# Pressure needed for a given minimum optical phonon frequency in Ga3AlAs4 (Amm2)

At what pressure does the minimum optical phonon frequency of Ga3AlAs4 (Amm2) come to 42.7 cm⁻¹, within a tolerance of 1.0 cm⁻¹? Calculations with GFN1-xTB in tblite 0.8.0 are used to find out. For this question the available runs cover 0, 2, 4, 6 and 8 GPa only.

Starting at 6 GPa, the calculation gives 27.7 cm⁻¹. The value lies below the target. With only one point it is unclear in which direction to move, so the next run is at 8 GPa. It gives 12.5 cm⁻¹. A straight line through the last two runs reaches the target at about 4.0 GPa. The nearest available setting is 4 GPa, which gives 34.7 cm⁻¹. A linear estimate from the last two results puts the target near 2.6 GPa, so the next run is at 2 GPa, the closest setting available, and gives 39.3 cm⁻¹. Taking a straight line through the previous two runs, the target falls at about 0.5 GPa, and the closest setting that can be used, 0 GPa, produces 42.8 cm⁻¹. The result lies within the allowed deviation from the target, so the search ends after five runs.